### Finding the share of Sn replaced by Si that gives Sn (I4_1/amd) a chosen lattice parameter c

The target is a lattice parameter c of 3.136 Å for Sn (I4_1/amd), with a tolerance of 0.008 Å. Runs with PET-OMAD-S in UPET 0.3.1 are made at different values of the share of Sn replaced by Si until it is met. The accessible settings are limited to 0, 12.5, 50, 75 and 100 %.

Starting at 12.5 %, the calculation returns 3.111 Å. Since the value is too low and one run gives no trend, a further run follows at 50 %. It gives 2.991 Å. A straight line through the last two runs reaches the target at about 5 %. The nearest available setting is 0 %, which gives 3.150 Å. The neighbouring settings 0 % and 12.5 % bracket the target of 3.136 Å. Neither result lies within the tolerance. The closer of the two is 0 %, with 3.150 Å. A straight line between the two results reaches the target at about 4 %.

For reference, the runs are listed below. The order follows the sequence of the calculations.

| share replaced (%) | c (Å) |
|---|---|
| 12.5 | 3.111 |
| 50 | 2.991 |
| 0 | 3.150 |